Screening of point defects in crystals that contain mercury for a target change in volume per atom

A change in volume per atom of -1.4 %, within 0.2 %, is sought among 13 point defects in crystals that contain mercury. For this purpose, the candidates are calculated individually with SevenNet 0.13.0 at the SevenNet-l3i5+D3(BJ) level.

Values of distance to the site's neighbours from earlier calculations are given below for all candidates.

| candidate | crystal structure | defect | mean distance to neighbours (Å) |
|---|---|---|---|
| Cu6Hg3As4S12 | R3 | P-doped, cell of 25 atoms | 2.3228 |
| HgO | Pnma | N-doped, cell of 32 atoms | 2.0727 |
| HgS | P3_221 | Tl-doped, cell of 24 atoms | 2.8023 |
| MgHg3Te4 | I-42m | P-doped, cell of 32 atoms | 2.4659 |
| Zn3Hg3Te5S | P3m1 | 11.1% Cu | 2.5682 |
| Ag2HgSiTe2Se2 | C2 | Li-doped, cell of 32 atoms | 2.6242 |
| Cu2HgSiSe4 | I-4 | Bi-doped, cell of 32 atoms | 2.7416 |
| Cd3Hg3Te4Se2 | P3m1 | Ga-doped, cell of 36 atoms | 2.5715 |
| HgCdSe2 | P-4m2 | 6.25% Bi | 2.8340 |
| MgCdHgTe3 | P3m1 | Ga-doped, cell of 24 atoms | 2.6936 |
| Zn4Hg4SeS7 | P3m1 | 14.3% Bi | 3.0231 |
| HgCdTe2 | R3m | Ga-doped, cell of 28 atoms | 2.6707 |
| CdHgS2 | P-4m2 | Zn-doped, cell of 32 atoms | 2.3502 |

For point defects in crystals that contain mercury, a larger distance to the site's neighbours has been found in earlier results to go mostly with a larger change in volume per atom, and the selection was guided accordingly.

For Ga-doped MgCdHgTe3, the first candidate, the change in volume per atom is calculated to be -0.8 %.

With the result above the target, Li-doped Ag2HgSiTe2Se2 is selected next for its smaller distance to the site's neighbours of 2.6242 Å. This yields -1.4 %.

This crystal is thus the one sought, and no further candidates were calculated. In total, two runs were made.